For PdTe (NiAs type), the volume per atom depends on the strain along [0001] under uniaxial stress. Runs with PBEsol in Quantum ESPRESSO find the strain along [0001] under uniaxial stress that gives 20.973 Å³, within 0.010 Å³. The choice of setting is limited to -3.6, -2.4, -1.2 and 0 %.

The first run, at -1.2 %, gives 21.155 Å³.

Result so far: too high. From physics, stretching a crystal usually gives it more volume. The search therefore continues with -2.4 %, which gives 21.064 Å³.

The last two runs define a straight line. It meets the target near -3.6 %. The closest setting is -3.6 %, which gives 20.976 Å³.

This matches 20.973 Å³ within the tolerance. The search stops after three runs.